Goal: pick, from 12 crystals that contain zinc, a crystal with a volume per atom of 23.91 Å³ within 0.60 Å³. The volume per atom comes from PET-OMat-S runs in UPET 0.3.1, one candidate at a time. The mean atomic mass is known beforehand for each candidate:

```
candidate	structure	mean atomic mass (u)
Mg5ZnS6	P31m	31.61
MgZn3O4	Pc	35.56
MgMnZnN3	Cc	31.11
MgZn2S3	I-4m2	41.87
ScZn2	I4_1/amd	58.57
Zn3SnSe4	P4/mmm	78.84
ZrZnCu2Se4	Aem2	74.95
ScZnNi	Cmcm	56.34
ZnCdTeSe	Pmm2	96.09
Zn3CdTe3S	Pm	90.43
Zn3Cd2S5	R3m	58.13
Zn3Cd3As4	P-42m	83.31
```

Earlier results for crystals that contain zinc show that a higher mean atomic mass mostly goes with a larger volume per atom. This guides the choice of the next candidate. First, Mg5ZnS6 yields 22.61 Å³. That is too low, so the next candidate has a higher mean atomic mass: MgZn3O4, at 35.56 u. It gives 12.36 Å³. The value for MgZn3O4 goes the wrong way despite its mean atomic mass. The rule of thumb has limits, and the search carries on. To raise the value, we pick a crystal with a higher mean atomic mass, Zn3Cd3As4 at 83.31 u. It gives 24.18 Å³. The result lies within the tolerance, so this is the crystal we look for, found after three runs.